The question is at which strain along [100] under uniaxial stress the minimum direct gap of Ge4Sn4TeSe7 (Pm) reaches 0.788 eV, within 0.006 eV. I answered it with rVV10 calculations in the unnamed plane-wave code. For this I'm restricted to runs at 0, +1, +2 and +3 %.

At 0 % the first calculation gives 0.707 eV.

A run at one limit of the range gave a value that is too low. The search can only move inward from there. Next comes +1 %, with a result of 0.746 eV.

Linearly, the last two runs point to about +2.1 %. I used +2 %, the nearest available setting, which comes out at 0.785 eV.

Since this is within the tolerance, I ended the search here.